The task is to find the biaxial strain in the (001) plane at which Sn7C (P-43m) has a mean nearest-neighbour distance of 2.502 Å, within 0.001 Å, using PET-OMat-S calculations in UPET. The search is confined to -4.5, -3, -1.5 and 0 %, as these are the only settings at which runs can be made.

Starting at 0 %, the calculation gives 2.519 Å. The result so far is too high, and physics points the way: stretching a crystal usually moves its atoms apart. Moving accordingly to -1.5 % gives 2.509 Å. By a linear estimate from the last two runs, the target lies near -2.5 %. The run at -3 %, the nearest setting available, gives 2.502 Å. That meets the target within the tolerance, so no further runs are needed.

All the runs mentioned so far appear in the table below, listed in the order in which they were made.

| strain (%) | mean nearest-neighbour distance (Å) |
|---|---|
| 0 | 2.519 |
| -1.5 | 2.509 |
| -3 | 2.502 |